At what biaxial strain in the (001) plane does Sc3In2N5 (I4/mmm) get a volume per atom of 12.30 Å³, within 0.01 Å³? Calculations with PBE in VASP 6.6.1 answer that. The available runs are at 0, +0.5, +1 and +1.5 %, and computing at any other setting was not possible.

The first run, at 0 %, gives 12.16 Å³. The value so far is too low. Since stretching a crystal usually gives it more volume, the next setting to try is +0.5 %, which gave 12.23 Å³. Based on a straight line through the previous two runs, about +1.00 % should do it. Running at +1 %, the nearest option, gives 12.30 Å³. That is within tolerance of the target, so the search stops here.

Here are all the runs described above, in the order I made them:

| strain (%) | volume per atom (Å³) |
|---|---|
| 0 | 12.16 |
| 0.5 | 12.23 |
| 1 | 12.30 |